We have 8 crystals of space group R3 that contain nitrogen and want one with a formation energy of -0.484 eV/atom, give or take 0.030 eV/atom. The formation energy is obtained from PBE calculations in ABINIT, for one candidate after another.

For each candidate the mean atomic mass is known in advance, as shown in the following table.

```
candidate  mean atomic mass (u)
Hf3Si3N8                     52
Zr3Ge3N8                     43
Al5InN6                      28
Zr3Si3N8                     34
ScAl5N6                      22
Zr3Sn3N8                     53
Al5BN6                       19
Si3Ge3N8                     30
```

We choose with a rule drawn from earlier results for crystals of space group R3 that contain nitrogen: a higher mean atomic mass mostly means a higher formation energy.

The search begins with Zr3Si3N8, which gives -1.093 eV/atom.

Since this falls short, we choose a candidate with a higher mean atomic mass, namely Zr3Sn3N8 (53 u). Its result is -0.491 eV/atom.

So this crystal is the answer, matching -0.484 eV/atom closely enough.